Biaxial strain in the (10-10) plane as a route to a target mean nearest-neighbour distance in Si3N4 (P31c)

Calculations with PBE in VASP are used to find the biaxial strain in the (10-10) plane at which Si3N4 (P31c) has a mean nearest-neighbour distance of 1.720 Å. A deviation of up to 0.001 Å is accepted. A run can be set up at -2.4, -1.6, -0.8 and 0 %, but not at any other setting.

The search starts at 0 %. The result is 1.739 Å.

So far the result is too high. It is known that stretching a crystal usually moves its atoms apart. This points to −0.8 % as the next setting, which gives 1.733 Å.

By a linear estimate from the last two runs, the target lies at about −2.53 %. The next run uses the nearest setting, −2.4 %, and gives 1.720 Å.

This result is close enough to the target, so no further run is needed.